Finding the strain along [0001] under uniaxial stress that gives Ga5AsP2N2 (R3m) a chosen uniaxial stress

At which strain along [0001] under uniaxial stress does the uniaxial stress of Ga5AsP2N2 (R3m) come to -3.736 GPa, within 0.300 GPa? This is answered with PBE in VASP. Runs are available only at -2, -1, +1 and +2 %.

At +2 %, the first run gives 3.393 GPa.
The next run uses +1 % and gives 1.725 GPa. This choice follows from the last result, which was too high, and from the fact that more stretching needs more tensile stress.
A straight line through the last two runs reaches the target at about -2.3 %. The nearest setting available is -2 %. It gives -3.569 GPa.
This lies close enough to the target of -3.736 GPa. The search stops after three runs.

The following table gives every run in this section, in the order in which it was carried out.

```
strain (%),uniaxial stress (GPa)
2,3.393
1,1.725
-2,-3.569
```